Which of 9 crystals of four elements has a transverse speed of sound of 2.35 km/s, within 0.10 km/s? We calculate the transverse speed of sound for one candidate at a time, with PET-OMat-S in UPET. Earlier calculations give the mean nearest-neighbour distance of each candidate. The table lists them.

```
candidate	structure	mean nearest-neighbour distance (Å)
Ba2Mg3Hf2Co2	P2/m	2.82
CdPb2Te2Se	P-3m1	3.10
Si7Ge3SnC	Cm	2.26
Mg6SiGeSn	Imm2	2.79
NaZn2AlTe4	I-42m	2.71
Ti2VCr2N5	Cm	2.01
Hf2TiMoC4	C2/m	2.22
Zn4Pb4SeS7	Cm	2.47
SrFe2PbO6	P4/mmm	2.12
```

Earlier results for crystals of four elements show a pattern. Those with a larger mean nearest-neighbour distance mostly have a lower transverse speed of sound. This guides the choice of the next candidate.

1. For NaZn2AlTe4, the first candidate, the transverse speed of sound is 1.66 km/s.
2. That falls short. Next is Zn4Pb4SeS7, whose mean nearest-neighbour distance is smaller at 2.47 Å. The calculation yields 1.67 km/s.
3. The result is below the target. We turn to a crystal with a smaller mean nearest-neighbour distance: Si7Ge3SnC, at 2.26 Å. Its result is 3.50 km/s.

So the search comes up empty. The wanted mean nearest-neighbour distance should sit between 2.26 Å and 2.47 Å. That follows from the results so far and from the rule that guided the search. But none of the remaining candidates lies in that range. The closest was Zn4Pb4SeS7, with 1.67 km/s.